We search 13 crystals of three elements for one with an effective electron mass of 0.124 mₑ, within 0.020 mₑ, and calculate each candidate in turn with WC in Elk 10.4.9. All structures come from a prior relaxation with PBEsol.

Previous calculations supply the band gap for all candidates. We list them here.

```
candidate         structure  band gap (eV)
MgZnSe2                P3m1            1.5
LaLuO3                 P3m1            4.0
BaLiBi                P-6m2            0.3
ZrSiC2               P6_3mc            0.8
ZnGeN2                 R-3m            0.7
Rb3BrCl2              P-3m1            4.5
Tl3AsS3                 R3m            0.7
HfNiSi         half-Heusler            0.7
NaTlI2               P4/mmm            1.8
KZnSb                 P-6m2            0.4
BaLiSb                P-6m2            0.6
YAlN2                  R-3m            0.6
BaNaF3     cubic perovskite            6.1
```

We choose candidates using a trend from earlier results for crystals of three elements: where the band gap is larger, the effective electron mass is mostly larger.

The first candidate is BaNaF3, and its effective electron mass comes out as 0.656 mₑ. Since the value is too high, we try NaTlI2, which has a smaller band gap (1.8 eV). It gives 0.436 mₑ. The result is too high. Next comes BaLiBi, whose band gap is smaller at 0.3 eV, and it yields 0.066 mₑ. This is too low, so we move to a crystal with a larger band gap: ZnGeN2, with 0.7 eV. It gives 0.426 mₑ. From the last two points, a straight line gave about 0.4 eV for the band gap at the target. KZnSb, with 0.4 eV, was nearest among those left and gave 0.051 mₑ. The value falls short, and BaLiSb (band gap 0.6 eV, which is larger) comes next, giving 0.138 mₑ. That makes this crystal the one we want, and we stop here.